We look for the volume per atom that brings the band gap of GaAs (zinc blende) to 0.60 eV within 0.01 eV, using revPBE+D4 in VASP 6.6.1. Only 21.234, 22.495, 22.59, 23.041 and 23.285 Å³ are available as settings for the runs.

The first run, at 23.285 Å³, gives 0.39 eV.

The first run uses the extreme setting and gives a value that is too low. Only settings on one side remain, so the search moves to 22.59 Å³, which gives 0.61 eV.

With this run the target 0.60 eV is met within the tolerance. The search is complete after two runs.